Target maximum zone-centre phonon frequency without LO shift of HfO2 (I4_1/amd): scan over biaxial strain in the (001) plane

The task was to find the biaxial strain in the (001) plane at which the maximum zone-centre phonon frequency without LO shift of HfO2 (I4_1/amd) reached 681.7 cm⁻¹, within 4.0 cm⁻¹. This was answered with calculations using PBE in VASP 6.6.1. Calculations were possible only at -3, -2, -1 and 0 %, so the search was restricted to these settings.

At 0 %, the first calculation gave 636.3 cm⁻¹.

The first result, obtained at the end of the available range, was too low. Only one direction was left to search, and −1 % was tried next. It gave 660.5 cm⁻¹.

The last two runs, joined by a straight line, pointed to about −1.9 %. The next run was therefore made at −2 %, the nearest available setting, and gave 684.2 cm⁻¹.

This was close enough to the target, and we stopped the search at that point.